# Selecting among crystals of space group Cm by minimum direct gap

The question is which of 11 crystals of space group Cm has a minimum direct gap of 2.7 eV, within 0.1 eV. The minimum direct gap is calculated with LDA in VASP, for one candidate at a time.

Earlier calculations give the mean nearest-neighbour distance for every candidate. They are listed below.

| candidate | mean nearest-neighbour distance (Å) |
|---|---|
| AlGa4InN6 | 1.9271 |
| Sc2SiGeO7 | 1.7429 |
| ScInN2 | 2.0957 |
| ZrTi2GeO8 | 1.9083 |
| ScGaN2 | 1.9671 |
| Mo2SeS3 | 2.4014 |
| Al2Ga3BN6 | 1.7845 |
| Li2MgSiSe3S | 2.2830 |
| ScAlN2 | 1.9799 |
| ZnSn2SeS2 | 2.4284 |
| Al2GaInSe6 | 2.4139 |

Among crystals of space group Cm, the mean nearest-neighbour distance and the minimum direct gap mostly move in opposite directions. So a larger mean nearest-neighbour distance points to a smaller minimum direct gap. This guides the next choice.

First, AlGa4InN6 is calculated. The result is 1.7 eV. The value is too low. So the search moves to a smaller mean nearest-neighbour distance. The next candidate is Sc2SiGeO7 (1.7429 Å), which gives 4.7 eV. A linear estimate from the last two results places the target near a mean nearest-neighbour distance of 1.8657 Å. The closest remaining candidate is ZrTi2GeO8 (1.9083 Å). It gives 2.7 eV. That matches the target. No further crystal needs to be checked.